The runs below search for the pressure that gives CdO (CsCl type) a lattice parameter a of 2.869 Å, allowing 0.003 Å either way. They were done with r2SCAN in GPAW 26.7.0. Within this data set, results can only be looked up at 0, 3, 6 and 12 GPa.

The first run, at 0 GPa, gives 2.888 Å.

We know that pressure usually shortens the lattice parameters. With the value so far too high, the next run is placed at 3 GPa. It gives 2.870 Å. That lies close enough to the target of 2.869 Å, so no further runs are needed.